At which pressure does the lattice parameter a of RbHgBr3 (cubic perovskite) come to 5.468 Å, within 0.010 Å? This is determined below with PBEsol in VASP 6.6.1. The settings considered here are restricted to 0, 1, 2, 3 and 4 GPa.

The first run, at 0 GPa, yields 5.521 Å.

It is known that pressure usually shortens the lattice parameters. With the current value too high, the calculation was therefore repeated at 2 GPa, which yielded 5.413 Å.

A linear estimate from the last two runs places the target near 1.0 GPa. The closest setting available is 1 GPa, and it yields 5.462 Å.

The search ends at 1 GPa, which gives 5.462 Å and satisfies the target, after three runs.